At which pressure does the volume per atom of Ag2Pd (Immm) reach 15.77 Å³, within 0.05 Å³? Calculations with EAM in LAMMPS 22 Jul 2025 are used to answer this question. Within this study, a crystal can be computed at 0, 3, 6 and 9 GPa only.

The search begins at 9 GPa, where the result is 15.17 Å³.

It is well established that pressure lowers the volume per atom. As the current result was too low, the setting 3 GPa was the sensible next choice, and it returned 15.74 Å³.

The result falls within the tolerance, which concludes the search.